The search covers 8 crystals that contain gallium, looking for one with a Fermi velocity of 2.98 ×10⁵ m/s, within 0.20 ×10⁵ m/s. Each candidate is calculated separately with SG4 in VASP. The following table lists the known mean atomic mass of each candidate.

| candidate | structure | mean atomic mass (u) |
|---|---|---|
| GaAs | rock salt | 72.32 |
| GaP | rock salt | 50.35 |
| Sc2ZnGa | P4/mmm | 56.25 |
| Sc2AlGa | P4/mmm | 46.65 |
| NbGaO2 | R-3m | 48.66 |
| TaGaO2 | R-3m | 70.67 |
| VGaO2 | R-3m | 38.17 |
| GaSb | rock salt | 95.74 |

A pattern from earlier results for crystals that contain gallium helps here: those whose mean atomic mass is higher mostly have a Fermi velocity that is higher.

We begin with NbGaO2. Its Fermi velocity comes out as 5.55 ×10⁵ m/s. That is too high, so the next candidate should have a lower mean atomic mass: VGaO2, at 38.17 u. It gives 3.09 ×10⁵ m/s. This is the crystal the search was looking for, found after two runs.